Step by step: matching a target elastic constant C44 among crystals of four elements

We have 16 crystals of four elements, and we want to find one with an elastic constant C44 of 102.9 GPa, within 4.0 GPa. The elastic constant C44 is calculated with PBE in GPAW, one candidate at a time.

Here are the candidates together with their volumes per atom, taken from earlier calculations.

| candidate | volume per atom (Å³) |
|---|---|
| NaLiSc2Se4 (P4/mmm) | 21.14 |
| Sr2HfGeO6 (Fm-3m) | 12.75 |
| MgZnBeTe3 (P3m1) | 28.66 |
| AlGa2SbAs2 (I-4m2) | 25.73 |
| Cs2NaYF6 (Fm-3m) | 19.37 |
| Cs2RbGaF6 (Fm-3m) | 20.43 |
| K2Pb2SbP (P3m1) | 35.81 |
| NaLi4Ag3S4 (P-43m) | 18.52 |
| TiNiWMo (F-43m) | 14.74 |
| Al2BSb2As (P3m1) | 23.97 |
| TiTl2As2S6 (P-3) | 25.39 |
| Ba2TiNbO6 (Fm-3m) | 13.55 |
| SrTi2SnO6 (Fm-3m) | 12.28 |
| KNaHI (P4mm) | 32.61 |
| K2Ca2BiAs (P4mm) | 37.72 |
| SrAgHSe (P4/nmm) | 20.23 |

Earlier calculations on crystals of four elements show a trend that guides our choice: crystals of this kind with a larger volume per atom mostly have a lower elastic constant C44.

We begin the search with TiNiWMo. The result is 94.0 GPa. Too low. So the next pick has a smaller volume per atom. Sr2HfGeO6, with 12.75 Å³, gives 99.3 GPa. We can stop here: this crystal meets the target of 102.9 GPa.